**Locating a chosen electron affinity among films with (110) faces that contain chlorine**

The task is to find, among 12 films with (110) faces that contain chlorine, one whose electron affinity is 1.5 eV within 0.1 eV. Candidates are calculated one by one with PBE, using CP2K.

The table that follows lists the band gap of each candidate, taken from earlier calculations.

```
candidate         crystal structure                     film  band gap (eV)
SrCa2Cl2F4(110)                   –  10 Å, Cl at the surface          5.481
NaLiCl2(110)                      –   7 Å, Na at the surface          4.515
Cs2PtBr4Cl2(110)                  –   8 Å, Cl at the surface          1.675
AgCl(110)                 rock salt                   11.9 Å          1.058
LiCl(110)                         –   7 Å, Li at the surface          5.180
Cs2PbCl6(110)                 Fm-3m                    7.7 Å          1.441
LiCuCl2(110)                      –   7 Å, Cu at the surface          1.228
RbKCl2(110)                  P4/mmm                    9.8 Å          4.754
CuCl(110)               zinc blende                    5.7 Å          1.522
KCl(110)                  rock salt                   15.8 Å          4.300
LiAgCl2(110)                      –   7 Å, Ag at the surface          1.985
CsTlBrCl(110)                  P4mm                    3.4 Å          3.198
```

In the search that follows, one guide is the trend seen earlier for films with (110) faces that contain chlorine: where the band gap is larger, the electron affinity is mostly smaller.

For RbKCl2(110), the first candidate, the calculation gives 1.3 eV.

Being too low, the value points to a smaller band gap. Accordingly, KCl(110) (4.300 eV) is calculated next, giving 1.5 eV.

This crystal is the one sought, and the search ends after two runs.